At what thickness of a film with (010) faces does the density of states near the Fermi level of WMoSi4 (Cmmm) come to 0.32 states/eV per atom, to within 0.03 states/eV per atom? I looked for it with PBEsol, run in GPAW. The runs are limited to 3.9, 7.8, 11.7 and 15.6 Å.

The first run, at 3.9 Å, gives 1.13 states/eV per atom. My first run sat at the very end of the available settings. Its value came out too high. So the search can only move in one direction. I ran 11.7 Å next. The result is 0.40 states/eV per atom.

The change went the right way but fell short. Going on to 15.6 Å gives 0.32 states/eV per atom. This one is within the tolerance. The search is finished.